# Selecting from crystals of space group I-4m2 by quasiparticle mass enhancement

This search asks which of 9 crystals of space group I-4m2 has a quasiparticle mass enhancement of 1.31, within 0.03. We calculate the quasiparticle mass enhancement with PBEsol+DMFT in w2dynamics, one candidate at a time. The crystal structures come from an earlier relaxation with PBEsol. The DMFT results are for the paramagnetic state at 600 K. The table below shows the maximum instantaneous d-shell moment of each candidate, as found in earlier calculations.

| candidate | max. instantaneous moment of a d shell (μB) |
|---|---|
| SrVNiAs2 | 2.1 |
| SrNiWAs2 | 1.0 |
| CaCoNiSn2 | 1.5 |
| CaCoNiSi2 | 1.4 |
| MnCrB2 | 2.1 |
| SrTiNiAs2 | 1.6 |
| ZrTaV4 | 1.9 |
| CaCoNiGe2 | 1.4 |
| SrTaNiAs2 | 1.0 |

For crystals of space group I-4m2, earlier results link a larger maximum instantaneous d-shell moment to a larger quasiparticle mass enhancement in most cases, and the choice of the next candidate follows this trend. We start with SrVNiAs2, whose quasiparticle mass enhancement comes out as 1.89. To bring the value down, the next candidate is CaCoNiSn2, with a smaller maximum instantaneous d-shell moment of 1.5 μB. It gives 1.63. Since the value is too high, we move to a smaller maximum instantaneous d-shell moment and calculate SrTaNiAs2 (1.0 μB), which yields 1.10. Too low, so we choose CaCoNiSi2, whose maximum instantaneous d-shell moment is larger at 1.4 μB. Its result is 1.31. With this result inside the tolerance, the search is complete.